We look for the pressure at which ZnGa4HgS8 (C2) has a lattice parameter b of 5.1829 Å. A deviation of up to 0.0070 Å is accepted. Each run is a PBE calculation with VASP. Only the settings 0, 1.5, 3 and 6 GPa are available for runs.

Run 1 is at 0 GPa and gives 5.2634 Å. So far the result is too high. From physics, pressure usually shortens the lattice parameters. The next setting is chosen on the side this points to. 3 GPa gives 5.1827 Å.

This matches 5.1829 Å within the tolerance. No further runs are needed. Interpolated between the runs, the setting for exactly 5.1829 Å is about 2.99 GPa.